This search asks which strain along [11-20] under uniaxial stress gives K3SbSe4 (R3c) a transverse strain of 0.192 %, to within 0.050 %. Each step is a PET-OMat-S+D3(BJ) calculation in UPET. Each candidate setting must come from this list: -1.5, -0.75, +0.75 and +1.5 %.

We start at +0.75 % and obtain -0.319 %. The value so far is too low. Since a crystal that is stretched in one direction usually shrinks across it, the next run moves to -1.5 %, which gives 0.495 %. Fitting a straight line to the last two runs, we expect the target at about -0.66 %. The run at -0.75 %, the nearest setting, returns 0.188 %. At -0.75 %, the result of 0.188 % lies within the tolerance, and the search ends after three runs.